## In-plane stress of Ga2In2AsP3 (R3m) as a function of biaxial strain in the (0001) plane

This search seeks the biaxial strain in the (0001) plane at which the in-plane stress of Ga2In2AsP3 (R3m) equals 2.1 GPa within 0.4 GPa, computed with PBEsol in VASP. Calculations are available only at -3, -1.5, +1.5 and +3 %.

The first run, at -1.5 %, gives -2.4 GPa. The current value is too low, and more stretching needs more tensile stress. The search therefore moves to +3 %, with 3.8 GPa. From a straight line through the last two points, the target lies near +1.8 %. The run at +1.5 %, closest to it, yields 2.0 GPa. This is within tolerance, and the search ends.

The table below lists every run in chronological order.

| strain (%) | in-plane stress (GPa) |
|---|---|
| -1.5 | -2.4 |
| 3 | 3.8 |
| 1.5 | 2.0 |